So, for Nb2C (Pnma), we're looking for the strain along [010] under uniaxial stress where the transverse strain comes out at -0.20 %, within 0.04 %. Each run is a vdW-DF-cx calculation in SIESTA 5.4.2. Here the choice is fixed in advance: a run is possible at -1.6, -0.8, +0.8 and +1.6 % and at no other setting.

At -1.6 %, the first calculation comes out at 0.38 %.

With the value too high, and given that a crystal that is stretched in one direction usually shrinks across it, the next setting to try is +0.8 %. It gives -0.20 %.

That is within the tolerance, so we stop.